### Screening crystals with the rock-salt structure for their bulk modulus

Which of 9 crystals with the rock-salt structure has a bulk modulus of 63.67 GPa, within 10.00 GPa? To find out, the bulk modulus is calculated with LDA in GPAW 26.7.0 for one candidate at a time.

The table below lists the mean nearest-neighbour distance of each candidate, as known from earlier calculations.

| candidate | mean nearest-neighbour distance (Å) |
|---|---|
| VC | 2.0451 |
| TiC | 2.1322 |
| InTe | 3.0390 |
| ZrC | 2.3156 |
| NbGe | 2.5782 |
| MgSe | 2.6950 |
| ScN | 2.2108 |
| TaC | 2.2046 |
| ZrAs | 2.6808 |

To guide the choice, we rely on earlier results for crystals with the rock-salt structure: in these, a larger mean nearest-neighbour distance is mostly found together with a lower bulk modulus. The search opens with TaC, which gives 360.65 GPa. The result lies above the target, and we therefore turn to a crystal with a larger mean nearest-neighbour distance: MgSe, whose mean nearest-neighbour distance is 2.6950 Å. It gives 69.51 GPa. This time the target is met. MgSe gives 69.51 GPa, found after two runs.